### Locating a specified effective hole mass among crystals that contain calcium

Objective: identify which of 10 crystals that contain calcium has an effective hole mass of 1.330 mₑ, within 0.040 mₑ. The effective hole mass is calculated with r2SCAN+D4 in the unnamed code, one candidate at a time. For each candidate, band gap is already available from earlier calculations:

| candidate | band gap (eV) |
|---|---|
| BaCaO4 (P2_1/c) | 3.473 |
| CaMg2Bi2 (P-3m1) | 1.097 |
| Ca2ZnO3 (P-3m1) | 3.808 |
| CaMg5N4 (C2) | 1.676 |
| SrCa2O3 (Immm) | 3.406 |
| CaMg2As2 (P-3m1) | 1.658 |
| Ca2MgO3 (P-3m1) | 4.594 |
| CaBeO4 (P2_1/c) | 2.838 |
| CaMg2Sb2 (P-3m1) | 1.180 |
| CaMg2N2 (P-3m1) | 2.821 |

The choice of candidate follows a trend seen in earlier results for crystals that contain calcium. There, a larger band gap mostly comes with a larger effective hole mass.

Starting with CaMg2Sb2, the calculated effective hole mass is 0.245 mₑ.

The last value is too low. Moving to a larger band gap, the next candidate is SrCa2O3, with 3.406 eV. It gives 1.241 mₑ.

Joining the last two results by a straight line gives a band gap of roughly 3.605 eV for the target. The closest candidate left is BaCaO4, with 3.473 eV. It gives 1.312 mₑ.

The target of 1.330 mₑ is met by this crystal, and the search stops here.